Finding the share of Sn replaced by Ge that gives SnO2 (rutile) the density we want

We now use VASP and PBEsol to find out at what share of Sn replaced by Ge the density of SnO2 (rutile) comes to 6.3 g/cm³, allowing a tolerance of 0.1 g/cm³. Runs are possible at 0, 25, 50, 75 and 100 %, and at no other settings in between or beyond these.

The first run, at 100 %, gives 6.1 g/cm³. Because the first run was already at an extreme setting and came out too low, only settings in the other direction remain. We therefore move to 50 %, which gives 6.5 g/cm³. If we draw a straight line through the last two results, it meets the target at roughly 75 %. We therefore run at 75 %, the closest available setting, and get 6.3 g/cm³. The result is close enough to the target value of 6.3 g/cm³, so no further runs are needed.

The runs discussed above are collected in the table below, in the order in which they were carried out.

| share replaced (%) | density (g/cm³) |
|---|---|
| 100 | 6.1 |
| 50 | 6.5 |
| 75 | 6.3 |